# Searching sheets that contain tin for a target ionisation energy

The question here is which of 11 sheets that contain tin has an ionisation energy of 5.53 eV, within 0.07 eV. The ionisation energy is calculated with r2SCAN in GPAW 26.7.0, one candidate at a time.

The mean nearest-neighbour distance of each candidate is known from earlier calculations and is listed below.

| candidate | mean nearest-neighbour distance (Å) |
|---|---|
| CdSnTeSe | 2.6925 |
| Pt2SnS6 | 2.4075 |
| MgSnO2 | 2.0021 |
| Pt2SnTe4S2 | 2.5535 |
| SnBi2Te4 | 3.1021 |
| ZrSnSe3S | 2.6057 |
| ZrTiSn2S8 | 2.5013 |
| TiSnS4 | 2.4766 |
| Pt2SnTe6 | 2.7140 |
| HfMoSnS6 | 2.4658 |
| Sn3Te2Se4 | 2.7538 |

For sheets that contain tin, earlier results suggest that a larger mean nearest-neighbour distance usually comes with a lower ionisation energy, and the search follows this.

1. Starting with CdSnTeSe, we obtain 4.67 eV.
2. The value lies below the target. The next candidate, Pt2SnS6, has a smaller mean nearest-neighbour distance of 2.4075 Å and yields 6.46 eV.
3. From a linear estimate based on the last two results, the target should lie at a mean nearest-neighbour distance of roughly 2.5556 Å. We take Pt2SnTe4S2, whose mean nearest-neighbour distance of 2.5535 Å is nearest, and get 5.56 eV.

This crystal meets the target of 5.53 eV, and the search stops after three runs.